### Finding the strain along [001] under uniaxial stress that gives ZrSi4GeN8 (Pm) the wanted band gap

Here's the question: at which strain along [001] under uniaxial stress does the band gap of ZrSi4GeN8 (Pm) reach 2.316 eV, to within 0.008 eV? We answer it with PBE calculations in the unnamed code. The runs available to us cover 0, +1, +2 and +3 %, and nothing in between.

The first run, at 0 %, gives 2.478 eV.

Look at where we started: an end of the range, and the value was already too high. Only one direction is left, so we go to +1 %, which gives 2.428 eV.

A straight line through the last two runs hits the target at about +3.2 %. The nearest available setting is +3 %, and there we get 2.311 eV.

So we are within the tolerance of the target and can stop here.